### Looking for the strain along [100] under uniaxial stress that gives Al7Ga2As6P3 (Cm) the wanted minimum direct gap

Looking for the strain along [100] under uniaxial stress that puts the minimum direct gap of Al7Ga2As6P3 (Cm) at 2.398 eV to within 0.010 eV, using HSE06@PBE calculations in GPAW. Before these calculations, all structures had been relaxed with PBEsol. The available settings are limited to -4.5, -3, -1.5 and 0 %, and the answer must be sought among these.

Run 1 at 0 % gives 2.515 eV.

Since the first run already used an extreme setting and its value was too high, the search can only move one way. −3 % is next and gives 2.399 eV.

This falls within the tolerance of the target, and the search ends after two runs.